This page tracks a search: what thickness of a film with (001) faces brings the minimum direct gap of SiO2 (P4_12_12) to 5.323 eV, to within 0.008 eV? The calculations use HSEsol in VASP 6.6.1. We relax the crystal structures with PBE before these calculations. Only 7.1, 8.9, 10.7 and 12.4 Å are available as settings for the runs.

The first run, at 7.1 Å, gives 5.250 eV.

We begin at the edge of the range and get a value that is too low. This leaves one direction open, so we continue with 10.7 Å and obtain 5.375 eV.

The target lies between the results at 7.1 Å and 10.7 Å, so we try 8.9 Å, which lies between them. It gives 5.318 eV.

This lies within the tolerance, so the search stops here after three runs.